At which pressure does the lattice parameter c of H3SeC4 (P2_1/c) reach 7.73 Å, within 0.05 Å? Calculations with rVV10 in the unnamed code answer this. Results can be obtained at 0, 1.5, 3 and 6 GPa only.

At 0 GPa, the first calculation gives 7.83 Å.

So far the value is too high. It is known that pressure usually shortens the lattice parameters. This points to 1.5 GPa as the next setting. The result is 7.56 Å.

No setting meets the target. The target 7.73 Å falls between the results for 0 GPa and 1.5 GPa, which are neighbours. Both miss the tolerance. The nearer one is 0 GPa, at 7.83 Å. Linear interpolation gives about 0.6 GPa.